Which biaxial strain in the (001) plane gives MgScS2I (I-4m2) a minimum direct gap of 4.13 eV, to within 0.01 eV? GLLB-SC runs in GPAW settle this. Relaxation of the structures was done first, with r2SCAN. The accessible settings are limited to -1.5, -0.75, 0, +0.75 and +1.5 %.

First run: 0 %, giving 4.19 eV. The value is above the target, but one run cannot show the direction. At +0.75 % the result is 4.16 eV. A straight line through the last two runs reaches the target at about +1.50 %. The nearest available setting is +1.5 %, which gives 4.13 eV. The target 4.13 eV is met within the tolerance, and the search ends.